# Tuning the band gap of MoS2 (P6_3/mmc) through the strain along [0001] under uniaxial stress

Calculations with GPAW 26.7.0, using GLLB-SC, are employed to determine the strain along [0001] under uniaxial stress at which the band gap of MoS2 (P6_3/mmc) equals 1.64 eV to within 0.01 eV. The crystal structures had previously been relaxed with HSE06+D3. Calculations are, however, available only at 0, +0.75, +1.5 and +2.25 %, so the answer must be drawn from these settings alone.

At 0 %, the calculation yields 1.52 eV.

+1.5 % is taken next, because the first run, made at the outermost setting, returned a value that was too low and so left only one direction open. The value at +1.5 % is 1.64 eV.

The result lies within the tolerance, so no further runs are needed.